## Finding the pressure that gives Ni4Si3Ge (P2_1) the wanted lattice parameter c

This search concerns Ni4Si3Ge (P2_1). We want the pressure at which its lattice parameter c is 6.51 Å, within 0.01 Å. All runs use PBE in SIESTA. The available settings are 0, 2, 4, 6 and 8 GPa. No other values can be used.

The first run is at 0 GPa. It gives 6.55 Å. With 2 GPa we get 6.52 Å. We chose this setting because the last value was too high and pressure usually shortens the lattice parameters. That meets the target of 6.51 Å. No more runs are needed.